How we picked a crystal by its change in volume per atom from oxygen-doped crystals that contain nitrogen

The search ran over 9 oxygen-doped crystals that contain nitrogen, looking for a change in volume per atom of 0.18 % within 0.03 %. Candidates were calculated one after another with PBEsol in Quantum ESPRESSO. Earlier calculations had already given us the distance to the site's neighbours of all the candidates. They are listed here.

```
candidate  crystal structure                                                               defect  mean distance to neighbours (Å)
Ti2TaWN4                P3m1                                            O-doped, cell of 32 atoms                             2.19
Hf2Ti3N5                C2/m                                            O-doped, cell of 30 atoms                             2.26
YSc2N3                 P-3m1                                            O-doped, cell of 24 atoms                             2.34
YN                 rock salt                                            O-doped, cell of 32 atoms                             2.46
Zr3N2                   R-3c                                            O-doped, cell of 30 atoms                             2.29
LaY2N3                 P-3m1                                            O-doped, cell of 24 atoms                             2.53
Sc3AlN4                 Pmmm  O-doped, +0.75% biaxial strain in the (100) plane, cell of 32 atoms                             2.24
Ga3InN4                 P3m1                                            O-doped, cell of 32 atoms                             2.10
Ge3N4                  I-43d                                            O-doped, cell of 28 atoms                             1.93
```

The choice was guided by earlier results for oxygen-doped crystals that contain nitrogen, where those with a larger distance to the site's neighbours mostly had a smaller change in volume per atom.

1. We picked O-doped YN to start with, and it came out at -0.51 %.
2. It was too low, so we went for a crystal with a smaller distance to the site's neighbours. That was O-doped Zr3N2, at 2.29 Å, and it came out at -0.09 %.
3. Going by a straight line through the two latest results, we wanted a distance to the site's neighbours near 2.18 Å. That pointed to O-doped Ti2TaWN4, with 2.19 Å, which gave 0.19 %.

That matched the target of 0.18 %, and the search ended after three runs.